Search among crystals that contain niobium for a specified formation energy

Among 13 crystals that contain niobium, one is sought whose formation energy equals -2.2505 eV/atom to within 0.0900 eV/atom. Calculations with PBEsol in VASP are made for a single candidate at a time.

The mean nearest-neighbour distance of each candidate is known from earlier calculations and is listed below.

| candidate | structure | mean nearest-neighbour distance (Å) |
|---|---|---|
| NbRuO4 | I-4m2 | 1.991 |
| RbLaTiNbO6 | F-43m | 2.142 |
| Zr3NbC4 | Pm-3m | 2.305 |
| CsLiNb2O6 | P4/mmm | 2.167 |
| TaNbCoO6 | Cm | 1.873 |
| Nb2CrSi6 | C222 | 2.501 |
| Hf2TiNbSi4 | Pm | 2.521 |
| NbPb2BiO6 | Amm2 | 2.063 |
| NbVB4 | Immm | 1.953 |
| YNbFe4 | F-43m | 2.582 |
| CaNbVO6 | Cm | 1.852 |
| HfTi2Nb2C2N3 | Imm2 | 2.167 |
| NaLiNb2O6 | R32 | 2.017 |

Earlier results for crystals that contain niobium show that those with a larger mean nearest-neighbour distance mostly have a higher formation energy, and this guides the choice of candidates.

The first candidate is NbRuO4, whose formation energy comes out at -1.8435 eV/atom. The result lies above the target. The next choice, TaNbCoO6, has a smaller mean nearest-neighbour distance of 1.873 Å and gives -2.2790 eV/atom. This is the crystal that was sought, and the search ends here.